A wanted formation energy and where to find it among crystals that contain cadmium

In this example we search 8 crystals that contain cadmium for a formation energy of -1.27 eV/atom, allowing 0.04 eV/atom, and we calculate the formation energy of one candidate at a time with PBE in CP2K 2026.2.

We already know the mean atomic mass of all the candidates, and it is given in the following table.

| candidate | structure | mean atomic mass (u) |
|---|---|---|
| MnCdSe2 | I-42d | 81.3 |
| Cd2Bi | P6_3/mmc | 144.6 |
| Zn2CdO3 | Imm2 | 48.5 |
| Cd6Te3Se2S | C2 | 103.9 |
| Zn3CdSe4 | P-43m | 78.1 |
| BaCdPbO4 | I4mm | 74.4 |
| Cd4TeS3 | Amm2 | 84.2 |
| Zn2CdHgO4 | P3m1 | 63.5 |

Earlier results for crystals that contain cadmium show that those with a higher mean atomic mass mostly have a higher formation energy, and this guides our choice among the candidates.

Our first choice is Cd6Te3Se2S, for which we obtain -0.37 eV/atom. This is too high, so a crystal with a lower mean atomic mass is chosen next: Zn2CdO3, with a mean atomic mass of 48.5 u. It gives -1.25 eV/atom. The result lies close enough to the target of -1.27 eV/atom, and this crystal is therefore the one sought.